One at a time, 9 crystals of space group P4/mmm are calculated with PET-MAD-S 1.6 in UPET 0.3.1 until one gives a bulk modulus of 48.82 GPa within 5.00 GPa. From earlier calculations, the volume per atom of every candidate is already known and is given in the following table.

| candidate | volume per atom (Å³) |
|---|---|
| Rb5ICl4 | 37.936 |
| CsKClF | 32.851 |
| CsRbMg2F6 | 14.079 |
| AgInTe2 | 27.295 |
| Mg2SnPCl3 | 22.788 |
| GaCuTe2 | 22.769 |
| NaLiBr2 | 23.700 |
| Ta2Al5Cu | 15.250 |
| ZrTiN2 | 10.997 |

Within crystals of space group P4/mmm, previous results link a larger volume per atom mostly to a lower bulk modulus. The next candidate is chosen with this in mind. Starting with CsKClF yields 18.63 GPa. Since the value is too low, AgInTe2 is tried next, having a smaller volume per atom of 27.295 Å³. It yields 49.96 GPa. The result matches the target of 48.82 GPa, so this crystal is the one sought.